Finding the biaxial strain in the (001) plane that gives SnO2 (rutile) the wanted strain normal to the plane

Using MACE with MACE-MPA-0, I searched for the biaxial strain in the (001) plane at which the strain normal to the plane of SnO2 (rutile) comes to -1.13 %, within 0.10 %. For this check, the available settings are -1.6, -0.8, +0.8 and +1.6 %, so the answer has to come from one of those.

First run at -0.8 %: 0.60 %. The value so far is too high. Since a crystal that is stretched in a plane usually gets thinner across it, the next run goes to +0.8 %, which gives -0.57 %.

A straight line through the last two runs reaches the target at about +1.57 %. The nearest available setting is +1.6 %, which gives -1.10 %. This one is inside the tolerance, and the search ends with three runs.